# Selecting a crystal by its density from among crystals of space group P-43m that contain carbon

Which of 9 crystals of space group P-43m that contain carbon has a density of 5.531 g/cm³, within 0.200 g/cm³? The density is calculated for one candidate at a time, with MACE-MPA-0 in MACE.

Each candidate's mean atomic mass is available beforehand and is shown in the table.

```
candidate  mean atomic mass (u)
Sn7C                     105.37
Ge7C                      65.05
Ta4GeC3                  104.06
GeSn3C4                   59.60
Si7C                      26.08
Sn3C5                     52.02
CuBC4N4                   17.84
SnC7                      25.35
Ti4GeC3                   37.52
```

Earlier results for crystals of space group P-43m that contain carbon show that those with a higher mean atomic mass mostly have a higher density. This guides the choice of the next candidate.

The calculation for CuBC4N4, the first candidate, yields 1.918 g/cm³. Too low. We move to a higher mean atomic mass and take Ge7C, whose mean atomic mass is 65.05 u. The result is 5.424 g/cm³. With this value the target of 5.531 g/cm³ is met within the tolerance, and this crystal is taken as the one sought.